Which of 12 crystals of space group P3m1 has an effective hole mass of 0.973 mₑ, to within 0.080 mₑ? The effective hole mass is calculated for one candidate at a time, with rev-vdW-DF2 in Quantum ESPRESSO. The table below lists the minimum direct gap of every candidate, taken from earlier calculations.

| candidate | minimum direct gap (eV) |
|---|---|
| Ca3SnCl8 | 2.88 |
| CuBiNF | 0.77 |
| PtSnS4 | 1.40 |
| AlGa2BN4 | 2.49 |
| WMo2Se2S4 | 0.95 |
| W3MoSe7S | 1.16 |
| HgPbS2 | 0.76 |
| Ca3SnBr8 | 2.46 |
| W4Te2Se3S3 | 0.86 |
| Ba3SnI8 | 1.86 |
| GeBi2Sb2S7 | 0.45 |
| Ca3SnI8 | 2.20 |

In earlier results for crystals of space group P3m1, crystals with a larger minimum direct gap have usually had a larger effective hole mass. The search makes use of this trend.

The first candidate is Ba3SnI8, whose effective hole mass comes out at 2.078 mₑ.

The value lies above the target, and the next choice is therefore WMo2Se2S4, with a smaller minimum direct gap of 0.95 eV. Its result is 0.953 mₑ.

As this falls within the tolerance, the search ends with this crystal, after two runs in total.